Finding the strain along [1-100] under uniaxial stress that gives ZrSe2 (CdI2 type) a prescribed transverse strain

The question to be answered is at which strain along [1-100] under uniaxial stress the transverse strain of ZrSe2 (CdI2 type) reaches 0.181 %, within 0.040 %. It is answered by calculations with LDA in SIESTA 5.4.2. It is assumed that runs are possible at -2, -1, +1 and +2 % and at no other settings.

A starting value of -0.360 % is obtained at +2 %. It is known that a crystal that is stretched in one direction usually shrinks across it. With the current value too low, the setting is therefore moved to -1 %, and 0.172 % is obtained. This is within the tolerance, and the search is ended.